Among 12 crystals of space group R3m that contain nitrogen, I searched for one with a mean nearest-neighbour distance of 2.54 Å, within 0.03 Å. The calculations used PBE in CP2K, one candidate per run.

For all candidates, the mean atomic mass is known beforehand:

```
candidate,mean atomic mass (u)
Ti2NbN2,43
ZrTi2MoN4,42
Sc2AlIn2N5,42
In4AsP2N,76
ScGa2InN4,44
Zr2HfNb2N5,62
AlBN2,16
HfTi2Nb2N5,53
HfVCN,64
AlIn4As2N3,68
In4Sb2PN,93
BSbN2,40
```

The choice was guided by earlier results for crystals of space group R3m that contain nitrogen. In those, a higher mean atomic mass mostly came with a larger mean nearest-neighbour distance.

The search began with AlIn4As2N3. That gives 2.25 Å. This falls short. In4Sb2PN has a higher mean atomic mass, 93 u, so I tried it next. It gives 2.55 Å. That matches the target of 2.54 Å. The search ends with this crystal, after two runs.